Pressure required for a target elastic constant C11 in CaMg2Bi2 (P-3m1)

This search determines the pressure that gives CaMg2Bi2 (P-3m1) an elastic constant C11 of 78 GPa within 1 GPa. Each run is a PBEsol calculation in VASP. The available settings are limited to 0, 1, 2 and 4 GPa.

The initial run is at 0 GPa. It gives 73 GPa.

Starting from an extreme setting gave a value that is too low. That leaves settings on one side only, and the next run, with 1 GPa, gives 78 GPa. The value falls inside the tolerance, which ends the search.